Adjusting the lattice thermal conductivity at 300 K of TiO2 (I4_1/amd) by varying the pressure

This section shows how the pressure needed for a lattice thermal conductivity at 300 K of 9.08 W/(m K) in TiO2 (I4_1/amd) can be found by calculation. We accept a deviation of 0.05 W/(m K) and use PET-OMAD-S in UPET. It should be kept in mind that runs are possible at 0, 1.5, 3 and 4.5 GPa and at no other settings.

To begin with, we try 0 GPa, and the result is 8.68 W/(m K). With the first run at an end of the range and its result too low, the remaining candidates lie on one side. 3 GPa is run next and gives 9.47 W/(m K). A linear estimate from the last two runs places the target near 1.5 GPa. The closest setting we can use is 1.5 GPa, and there the result is 9.10 W/(m K). With this result the target is met within the tolerance. In total the search required three runs.

To close this part, the runs are shown once more in a single table, in the order in which they were done.

| pressure (GPa) | lattice thermal conductivity at 300 K (W/(m K)) |
|---|---|
| 0 | 8.68 |
| 3 | 9.47 |
| 1.5 | 9.10 |